We want the strain along [11-20] under uniaxial stress at which the mean nearest-neighbour distance of MnBi2Te4 (R-3m) comes to 2.952 Å, give or take 0.001 Å, and we are finding it with PBE+D3(BJ) in the unnamed code. For now, the set of settings we can run is limited to 0, +1.5, +3 and +4.5 %.

We started at +3 % and got 2.960 Å. Since the value is too high and one run can't show the direction, we checked 0 % as well, which gives 2.973 Å. The linear estimate from the two most recent runs is about +4.8 %, so we went to the nearest available setting, +4.5 %. That gives 2.952 Å. We are now within the tolerance of the target, so no further runs are needed. In total the search took three runs.